At which strain along [0001] under uniaxial stress does the volume per atom of Nb2CN (R-3m) come to 11.217 Å³, within 0.006 Å³? We find out with PBE in the unnamed plane-wave code. The runs exist for -0.8, 0, +0.8 and +1.6 %, and for no other settings.

At 0 % the calculation gives 11.132 Å³. Here stretching a crystal usually gives it more volume. Our result is too low, so +0.8 % is the sensible next step. It yields 11.175 Å³. We draw a straight line through the last two results. It hits the target near +1.58 %. We run at +1.6 %, the closest setting, and get 11.219 Å³. We are within the tolerance now, and the search stops after three runs.